The aim here is to find the biaxial strain in the (100) plane that gives Si2GeO6 (C222) a mean nearest-neighbour distance of 1.6078 Å, within 0.0009 Å. I ran the calculations with rigid-ion Morse in LAMMPS. The settings are limited to -2, -1, 0, +1 and +2 %, so any run has to use one of them.

The first run, at 0 %, gave 1.6151 Å.

The value so far is too high. Since stretching a crystal usually moves its atoms apart, I moved to -2 %, which gave 1.6060 Å.

Since the target falls between the runs at -2 % and 0 %, I chose -1 %, between the two. It gave 1.6104 Å.

No setting met the tolerance. The target of 1.6078 Å lies between the results for -2 % and -1 %, which are neighbouring settings, but neither result is close enough. The closer of the two is -2 %, at 1.6060 Å. A straight line between the two results reaches the target at about -1.6 %.